At which biaxial strain in the (001) plane does the density of SnO2 (rutile) reach 6.97 g/cm³, within 0.02 g/cm³? Calculations with LDA in CP2K 2026.2 answer this. Calculations can be done at -1.6, -0.8, 0, +0.8 and +1.6 % and at no other setting.

At 0 %, the first run gives 7.12 g/cm³. It is known that stretching a crystal usually lowers its density. With the current value too high, the search continues at +0.8 %, which yields 7.04 g/cm³. By a linear estimate from the last two runs, the target lies at about +1.50 %. The next run is at +1.6 %, the nearest available setting, and gives 6.96 g/cm³. The result lies close enough to 6.97 g/cm³, so the search stops after three runs.